Volume per atom of AlRh (CsCl type) as a function of pressure

This run series determines the pressure at which the volume per atom of AlRh (CsCl type) reaches 13.00 Å³, within 0.02 Å³. Each run is a PET-OMAD-S calculation in UPET. Runs are possible only at the following settings: 0, 1.5, 3 and 6 GPa.

The first run is at 0 GPa. It gives 13.10 Å³. The value so far is too high. Since pressure lowers the volume per atom, the next setting is taken from the side this points to. That setting is 1.5 GPa. It gives 12.99 Å³.

This meets the tolerance. The workflow ends the search. From the runs, the setting for exactly 13.00 Å³ is estimated at about 1.36 GPa by interpolation.